Which of 14 crystals of space group P4/mmm has an elastic constant C11 of 228 GPa, within 6 GPa? Elastic constant C11 is calculated for one candidate at a time with SevenNet-l3i5 in SevenNet.

The mean nearest-neighbour distance of each candidate is known from earlier calculations:

| candidate | mean nearest-neighbour distance (Å) |
|---|---|
| ZnCdCu2O4 | 2.194 |
| LaMnZn2 | 2.776 |
| Sc2TiAlO6 | 2.011 |
| Ti2CuPt | 2.686 |
| ZrAl6W | 2.737 |
| Ga2Ru | 2.555 |
| Sr2NbPbO6 | 2.240 |
| Ti2MnRu | 2.635 |
| KLaHf2O6 | 2.221 |
| NaLaTi2O6 | 2.100 |
| Ba2HfCrO6 | 2.178 |
| Mg2HfTiO6 | 2.116 |
| BaSiB12 | 1.898 |
| BaSn2PbO6 | 2.245 |

Among crystals of space group P4/mmm, a larger mean nearest-neighbour distance has mostly gone with a lower elastic constant C11 in earlier results, and the search uses this. The search starts with LaMnZn2, which gives 59 GPa. Since the value is below the target, NaLaTi2O6 is chosen for its smaller mean nearest-neighbour distance (2.100 Å). Result: 300 GPa. Linear estimate from the last two results: mean nearest-neighbour distance ≈ 2.302 Å. Nearest remaining candidate: BaSn2PbO6 (2.245 Å), result 256 GPa. The value is too high. Ga2Ru, whose mean nearest-neighbour distance is larger at 2.555 Å, is calculated next and gives 229 GPa. This crystal fits the search, which ends after four runs.